The aim is to find the thickness of a hydrogen-capped film with (111) faces at which the ionisation energy of Ge (diamond) reaches 4.523 eV, within 0.010 eV. Calculations with r2SCAN in GPAW are used to answer this. Before these calculations, the structures were relaxed with a different method, PBEsol. At settings other than 6.5, 9.8, 13.1 and 16.4 Å, no runs could be done.

Starting at 13.1 Å gives a value of 4.574 eV. Because the value is too high and one run gives no direction, a second calculation is done at 9.8 Å. The result is 4.648 eV. The value moved further from the target, so 16.4 Å, on the opposite side, is tried next and gives 4.528 eV. The difference from the target is within the tolerance, and the search was complete after three runs.

The following table gives every run from this section in the order of calculation.

```
thickness (Å)  ionisation energy (eV)
13.1                            4.574
9.8                             4.648
16.4                            4.528
```